### A crystal with a set density, sought among crystals of two elements

We look among 14 crystals of two elements for one with a density of 6.23 g/cm³, within 0.20 g/cm³. The candidates are calculated one after the other with PBE, using VASP 6.6.1.

The mean atomic mass is already known for every candidate and is listed in the table below.

| candidate | mean atomic mass (u) |
|---|---|
| SbAs2 (P6/mmm) | 90.53 |
| Li7Sb (P-6m2) | 21.29 |
| Ti3H (Cu3Au type) | 36.15 |
| AgB2 (P6/mmm) | 43.16 |
| Rb4O (Pm-3m) | 71.57 |
| AsSe2 (P6/mmm) | 77.62 |
| Ti2Sn (P-62m) | 71.48 |
| Cu2H3 (Pmmm) | 26.02 |
| RuSi4 (I4_1/amd) | 42.68 |
| LiH2 (R-3m) | 2.99 |
| Ge2S3 (R-3c) | 48.29 |
| BaS (Ama2) | 84.70 |
| Si2B3 (P-4m2) | 17.72 |
| GaSb (I-4m2) | 95.74 |

Within crystals of two elements, earlier calculations suggest that a higher mean atomic mass usually comes with a higher density. That tendency guides which candidate is tried next.

We start with Si2B3. Its density is 3.24 g/cm³. The result is below the target. We therefore move to a higher mean atomic mass and take Ti2Sn (71.48 u), which gives 6.17 g/cm³. The result fits the target, so this is the crystal in question. In all, two runs were made.